We ask at which biaxial strain in the (0001) plane the density of Ga2PN (P3m1) reaches 4.83 g/cm³, within 0.01 g/cm³, and answer this with PET-OMat-S calculations in UPET 0.3.1. It should be kept in mind that the calculations were restricted to -3, -2, -1 and 0 %.

We begin at 0 %, where the calculation yields 4.75 g/cm³.

The current value is too low, and the physics offers a clear guide here: stretching a crystal usually lowers its density. Following this, the search turns to -1 %, where the value is 4.83 g/cm³.

With the result now inside the tolerance, the search ends. It required two runs in all.